# Setting the biaxial strain in the (0001) plane to reach a target mean nearest-neighbour distance in CrFe3Co2O8 (R-3m)

This section finds the biaxial strain in the (0001) plane that gives CrFe3Co2O8 (R-3m) a mean nearest-neighbour distance of 1.9202 Å, within 0.0010 Å. All runs used PBE as implemented in VASP. Only -1.5, -0.75, 0, +0.75 and +1.5 % are available as settings for the runs.

The first run, at +1.5 %, gives 1.9464 Å.

The current result is too high. Because stretching a crystal usually moves its atoms apart, the search moved to 0 %, which gave 1.9333 Å.

A straight line through the last two runs reaches the target at about -1.50 %. The nearest available setting is -1.5 %, which gives 1.9209 Å.

The search stops here, since the result matches 1.9202 Å within the tolerance.